The electron affinity of 10 films with (10-10) faces is calculated one by one with LDA in PySCF 2.15.1 until one comes within 0.08 eV of 5.29 eV. The calculations start from structures that had been relaxed beforehand with PBEsol. For each candidate, the band gap is already known from earlier calculations and is given below.

| candidate | crystal structure | film | band gap (eV) |
|---|---|---|---|
| Sn3Se2S(10-10) | P-3m1 | 14.4 Å | 0.21 |
| AlSb(10-10) | wurtzite | 11.3 Å | 1.01 |
| Ca2HN(10-10) | P-3m1 | 9.0 Å | 1.36 |
| CdS(10-10) | NiAs type | 9.9 Å | 0.60 |
| Sn3Te2S(10-10) | P-3m1 | 7.5 Å | 0.44 |
| CdTe(10-10) | wurtzite | 4.0 Å | 1.90 |
| HgS(10-10) | P3_221 | 8.3 Å | 1.22 |
| GaN(10-10) | wurtzite | 5.5 Å | 1.93 |
| LiBr(10-10) | wurtzite | 10.7 Å | 4.69 |
| ZnSe(10-10) | wurtzite | 13.8 Å | 1.53 |

Since earlier results for films with (10-10) faces show that those with a larger band gap mostly have a smaller electron affinity, the band gap of each candidate offered a guide to where its electron affinity would lie.

Starting with LiBr(10-10), the calculation gives 2.79 eV. This is below the target, and GaN(10-10) is chosen next for its smaller band gap of 1.93 eV. It yields 4.17 eV. The result is too low. Turning to a smaller band gap, the next candidate is CdS(10-10) (0.60 eV), which gives 5.27 eV. This matches the target of 5.29 eV, so the search stops with this crystal.